Step by step: reaching a chosen Fermi velocity in Ti2PBr (P-6m2) by changing the biaxial strain in the (0001) plane

Our question is simple to state: what biaxial strain in the (0001) plane brings the Fermi velocity of Ti2PBr (P-6m2) to 2.38 ×10⁵ m/s, to within 0.02 ×10⁵ m/s? Calculations with PBE in GPAW 26.7.0 will tell us. Runs are available at -1, 0, +1 and +2 % and at no other settings.

A first calculation at 0 % yields 2.22 ×10⁵ m/s. This falls short of the target. To find out which way to move, we make a second run at +1 %, which gives 2.07 ×10⁵ m/s. The straight line through our last two points crosses the target near -1.1 %. Running at -1 %, the closest setting, gives 2.39 ×10⁵ m/s. This result is close enough to the target, so the search stops after three runs.